Selection of a crystal with a given formation energy from a set of crystals that contain sodium

Which of 10 crystals that contain sodium has a formation energy of −1.28 eV/atom, to within 0.05 eV/atom, is determined by calculating one candidate after another with PBEsol in GPAW 26.7.0.

Values of mean nearest-neighbour distance from earlier calculations are given below for all candidates.

```
candidate,mean nearest-neighbour distance (Å)
RbK3Na4Se4 (P-43m),3.1391
NaSb (P4/mmm),3.2495
NaBCl4 (Cmcm),2.0249
Na6SeS2 (I4/mmm),2.8422
Na2NbAg4BiTe8 (Amm2),2.7357
RbNaH2O2 (Pm),1.4855
Na6Te2ClO8F (Fm-3m),2.0682
NaGa2CdPd (P4/nmm),2.6723
NaPb3 (Cu3Au type),3.4231
Na4SnO3 (Cc),2.1709
```

Among crystals that contain sodium, earlier results indicate that the formation energy is mostly higher where the mean nearest-neighbour distance is larger. This trend was used in selecting candidates. Starting with Na2NbAg4BiTe8, a value of −0.13 eV/atom is obtained. With the result above the target, RbNaH2O2 is selected next for its smaller mean nearest-neighbour distance of 1.4855 Å. This yields −1.29 eV/atom. This is within the tolerance of the target, −1.28 eV/atom, and this crystal is therefore identified as the one sought. The search ended after two runs.